For SrGePbO4 (P2_12_12_1), the goal is a density of 6.24 g/cm³ within 0.01 g/cm³, and PBE calculations in VASP are used to find the biaxial strain in the (010) plane that achieves it. Runs were possible at 0, +0.75, +1.5 and +2.25 % and at no other settings, which limits the question to these points.

The search opens with a run at 0 %, which gives 6.28 g/cm³. The value so far was too high. Because stretching a crystal usually lowers its density, the next run used +1.5 %, which gave 6.15 g/cm³. Following a linear estimate of about +0.46 % from the last two runs, we take the closest available setting, +0.75 %, which gives 6.22 g/cm³. Between 0 % and +0.75 %, two neighbouring settings, the result crosses 6.24 g/cm³, but neither value is close enough to count. The best available is +0.75 %, which gives 6.22 g/cm³. Interpolating linearly between the two suggests that the target would be met at about +0.50 %.

Each run described in this section appears in the table below, arranged in the order in which it was made.

| strain (%) | density (g/cm³) |
|---|---|
| 0 | 6.28 |
| 1.5 | 6.15 |
| 0.75 | 6.22 |